At which biaxial strain in the (100) plane does the maximum zone-centre phonon frequency without LO shift of ZrO2 (Pca2_1) reach 699.2 cm⁻¹, within 2.0 cm⁻¹? PBEsol calculations in VASP answer this. No setting other than -1, 0, +1 and +2 % can be run.

A first calculation at 0 % returns 711.7 cm⁻¹. One run cannot show the direction for a value above the target. A run at +2 % is added and gives 686.3 cm⁻¹. By a linear estimate the target lies at about +1.0 %. The run at +1 %, the nearest setting, gives 699.2 cm⁻¹. This matches the target within the tolerance. The search ends here, after three runs.